# The volume per atom across crystals of space group R3m: finding a match

Which of 13 crystals of space group R3m has a volume per atom of 19.685 Å³, give or take 0.700 Å³? To answer this, we calculate the volume per atom of one candidate after another, using MACE-MPA-0+D3(BJ) in MACE.

The mean atomic mass of every candidate is known in advance and is given in the following table.

```
candidate,mean atomic mass (u)
YBiTe3,136
In4SbAsP2,90
ScSb3Te4Se2,108
Si4SnC5,29
ScSb3Te5S,108
ScBiTe2S,108
BiSbTeSe2,123
In2SbAs,107
ZnBeSe2,58
HgZnTe2,130
Al2Ga3As4P,59
Al2In2AsP3,56
Al2PN,25
```

Among crystals of space group R3m, earlier results show that the volume per atom is mostly larger when the mean atomic mass is higher, which gives us a sensible order in which to test the candidates.

1. The calculation for Si4SnC5, our first candidate, yields 11.406 Å³.
2. Too low. A crystal with a higher mean atomic mass should bring us closer, so we try In4SbAsP2 with 90 u, which gives 28.596 Å³.
3. A straight line through the last two results puts the target at a mean atomic mass of about 58 u. Nearest remaining: ZnBeSe2 (58 u), which gives 19.846 Å³.

That makes this crystal the one sought, and no further candidates need to be checked.